We sought the biaxial strain in the (001) plane at which the density of ZnCdTeSe (Pmm2) reaches 5.661 g/cm³, within 0.005 g/cm³, using SOGGA calculations in VASP. Within this study, runs can be made at 0, +1, +2 and +3 % and at no other setting.

Starting from +1 %, we obtain 5.727 g/cm³. At this stage the result was too high. It is known that stretching a crystal usually lowers its density, so +2 % was chosen next, giving 5.693 g/cm³. At +3 %, the setting closest to the linear estimate of +2.9 %, the result is 5.664 g/cm³. No further settings were tried, as this value falls within the tolerance. The search thus required three runs.